Among 14 crystals that contain aluminium, a crystal with a formation energy of −1.05 eV/atom (tolerance 0.10 eV/atom) was sought. Each candidate was calculated in turn with PBE in VASP 6.6.1.

Previously calculated mean nearest-neighbour distances of the candidates are listed below.

| candidate | structure | mean nearest-neighbour distance (Å) |
|---|---|---|
| ScAlCu2O4 | P-3m1 | 1.9048 |
| Al3Co2CuRu2 | P2/m | 2.5128 |
| BeAl2Ni3 | P-3m1 | 2.3999 |
| Al5InP3N3 | P3m1 | 2.0919 |
| Al4NiCu2Pt | Pmmm | 2.5693 |
| Al6CoAu | P-6m2 | 2.4810 |
| AlGa2Cu3O6 | C2/m | 1.9046 |
| La3AlO6 | Amm2 | 2.1284 |
| Al2AsP | P2_1/m | 2.3996 |
| Al2Mo | I4/mmm | 2.6912 |
| AlGaIn2Sb4 | P-4m2 | 2.7535 |
| Lu4AlGa3O12 | R3 | 2.0369 |
| Al3Ga3CoNiPt2 | Pm | 2.4804 |
| LiAl5S8 | F-43m | 2.3328 |

Earlier results for crystals that contain aluminium showed that those with a larger mean nearest-neighbour distance mostly had a higher formation energy. This trend was used to choose the next candidate. The first candidate was ScAlCu2O4, with a formation energy of −2.16 eV/atom. The value was below the target. La3AlO6 followed, with a larger mean nearest-neighbour distance of 2.1284 Å, and yielded −3.26 eV/atom. Against expectation from the mean nearest-neighbour distance, the result for La3AlO6 moved away from the target. The search was continued. With the result too low, the search moved to a larger mean nearest-neighbour distance: Al2Mo (2.6912 Å), which gave −0.10 eV/atom. By linear estimate, the target corresponded to a mean nearest-neighbour distance of about 2.5220 Å. Al3Co2CuRu2 was the closest remaining match at 2.5128 Å and gave −0.35 eV/atom. Too high. The next candidate, Al2AsP, had a smaller mean nearest-neighbour distance (2.3996 Å) and gave −0.28 eV/atom. For Al2AsP, the value went the wrong way despite the mean nearest-neighbour distance. Other factors evidently played a part, and the search went on. Since the value exceeded the target, LiAl5S8 was chosen for its smaller mean nearest-neighbour distance of 2.3328 Å. The result was −1.12 eV/atom. This crystal fulfilled the target, −1.05 eV/atom, and the search ended after six runs.